For Sc3In2N5 (Immm), the goal is a minimum direct gap of 1.05 eV within 0.02 eV, and the biaxial strain in the (100) plane that gives it is sought through PBEsol calculations in VASP 6.6.1. The available settings were limited to -1.5, 0, +1.5 and +3 %.

The first run, at 0 %, gives 1.00 eV. Since the value is below the target and a single run gives no direction, a second run follows at +1.5 %, giving 0.86 eV. The wrong direction was taken, so -1.5 %, on the other side, is tried next. It yields 1.12 eV. None of the settings meets the tolerance. The results for -1.5 % and 0 %, which are neighbours, lie on either side of 1.05 eV. Closest is 0 % with 1.00 eV, and linear interpolation between the two places the target near -0.6 %.